For ZrHf2TiN4 (C2/m), the strain along [100] under uniaxial stress is varied until the uniaxial stress comes within 0.6 GPa of -3.1 GPa, with each setting calculated in MACE at the MACE-MPA-0 level. Calculations can be performed only at -2, -1, +1 and +2 %.

A first calculation at -2 % yields -6.2 GPa. The value obtained so far is too low. Since more stretching needs more tensile stress, the next run is made with +1 %, which gives 3.1 GPa. A straight line through the last two runs reaches the target at about -1.0 %. The nearest available setting, -1 %, is used next and gives -3.1 GPa. This result is accepted as within the tolerance, and the search is concluded.